Dependence of the mean nearest-neighbour distance of NaAlGe (P4/nmm) on thickness of a film with (100) faces

Problem: find the thickness of a film with (100) faces at which the mean nearest-neighbour distance of NaAlGe (P4/nmm) reaches 2.72 Å within 0.01 Å. The mean nearest-neighbour distance is calculated with SevenNet-l3i5 in SevenNet 0.13.0. The set of permitted settings is restricted to 4.2, 6.2, 8.3 and 10.4 Å.

Starting at 8.3 Å, the result is 2.74 Å.

This is too high. A single run does not show the direction of change, so a second run is made at 10.4 Å, giving 2.75 Å.

Wrong direction. Next run at 6.2 Å, on the opposite side: 2.72 Å.

The tolerance is met, and no further runs are needed. The search took three runs.